The goal is a maximum zone-centre phonon frequency without LO shift of 1083 cm⁻¹ for BN (zinc blende), within 4 cm⁻¹. We vary the biaxial strain in the (111) plane and calculate with PBEsol in Quantum ESPRESSO 7.5. Calculations are available only at -2, -1, 0, +1 and +2 %.

The first run, at 0 %, gives 1047 cm⁻¹.

This is too low. One run does not show which way to go. A second run at -2 % gives 1116 cm⁻¹.

A linear estimate from the last two runs gives about -1.0 %. We run at -1 %, the closest setting, and obtain 1081 cm⁻¹.

This is within the tolerance of the target, so the search stops.